**Crystals that contain barium: selecting by density of states near the Fermi level**

Search among 10 crystals that contain barium for a density of states near the Fermi level of 1.18 states/eV per atom, within 0.01 states/eV per atom. Each density of states near the Fermi level is calculated separately, with PBE in SIESTA. Structures: relaxed first with PBEsol, a separate method. The mean atomic mass is known for all of them. It is listed below.

| candidate | structure | mean atomic mass (u) |
|---|---|---|
| BaHfMnWO6 | F-43m | 65 |
| BaLu2Zr | P-6m2 | 145 |
| Ba2RuSnO6 | P4/mmm | 59 |
| Ba2VCoO6 | Pmm2 | 48 |
| Ba2TiNbO6 | P4/mmm | 51 |
| BaHfTi2O6 | R32 | 51 |
| BaZr3O6 | P4/mmm | 51 |
| Ba2ZrTiTe6 | P-3m1 | 118 |
| Ba2SrIrO6 | Fm-3m | 65 |
| BaSrOsO4 | I4mm | 68 |

Earlier data on crystals that contain barium help here. Those with a higher mean atomic mass tend to have a higher density of states near the Fermi level. So the mean atomic mass points to the next candidate.

1. The first candidate is Ba2SrIrO6. Its density of states near the Fermi level comes out at 0.37 states/eV per atom.
2. The value falls short. The choice moves to a higher mean atomic mass: BaLu2Zr, at 145 u. It gives 1.18 states/eV per atom.

This crystal matches the target 1.18 states/eV per atom. The search stops after two runs.